At which share of Si replaced by Sn does the volume per atom of Si (P6_3/mmc) reach 32.0 Å³, within 0.8 Å³? Calculations with PBE in the unnamed plane-wave code answer this. Only the values 0, 25, 50, 75 and 100 % can be sampled in the calculations.

We start at 25 %. The result is 24.0 Å³.
Too low so far. To find the direction, a second run is made at 0 %, giving 20.4 Å³.
From a straight line through the last two points, the target lies at about 81 %. The run at 75 % gives 32.2 Å³.
This value is close enough to the target. The search is complete after three runs.